This brief seeks the biaxial strain in the (0001) plane that brings the minimum direct gap of RbAu3Se2 (P-3m1) to 1.29 eV within 0.01 eV, using LDA+SOC in GPAW. Each structure had first been relaxed with PBEsol. Only the following settings can be calculated: 0, +1.2, +2.4 and +3.6 %.

First run: 1.51 eV at +2.4 %. The value is too high. With only one run the direction is unknown, so a second run follows at 0 %, giving 1.30 eV. The result is close enough to the target, and no further runs are needed.